Finding the strain along [010] under uniaxial stress that gives GeSe (Pnma) a chosen band gap

For GeSe (Pnma), the task is to find the strain along [010] under uniaxial stress at which the band gap equals 0.99 eV to within 0.01 eV. The runs below are r2SCAN+rVV10 calculations done in the unnamed plane-wave code. The runs can only be made at the following settings: -1, -0.5, 0, +0.5 and +1 %.

As a starting point, we take 0 %. The result is 1.02 eV.

We are above the target, but one run cannot tell us the direction. A second run at −0.5 % gives 0.99 eV. That is close enough to 0.99 eV, and no further runs are needed.